For Y2Sc3N5 (R-3m), the biaxial strain in the (0001) plane giving a mean nearest-neighbour distance of 2.31 Å, within 0.01 Å, was sought. The runs used PBE in VASP 6.6.1. Runs were available for -4.5, -3, -1.5 and 0 %, and only for these.

The search began at 0 %, which gave 2.33 Å.

The value so far was too high. Because stretching a crystal usually moves its atoms apart, the next run used -1.5 %, which gave 2.31 Å.

The result lay within the tolerance of the target, so no further runs were made.